To find the pressure that brings the minimum optical phonon frequency of HfTaC2 (P4/mmm) to 170.37 cm⁻¹ (tolerance 0.70 cm⁻¹), we ran a series of PBE calculations in CP2K 2026.2. Within this study, runs can be made at 0, 5, 10, 15 and 20 GPa and at no other setting.

The first run, at 0 GPa, gives 159.50 cm⁻¹. 10 GPa was tried next, because the first run, made at the end of the range of settings, gave a value that was too low and left candidates on one side only. It gave 168.66 cm⁻¹. Because the previous step did not go far enough, the next run was at 20 GPa. It gives 174.42 cm⁻¹. A straight line through the last two runs reaches the target at about 13.0 GPa. The nearest available setting, 15 GPa, gives 170.74 cm⁻¹. No further settings were tried, as this value falls within the tolerance. The search thus required four runs.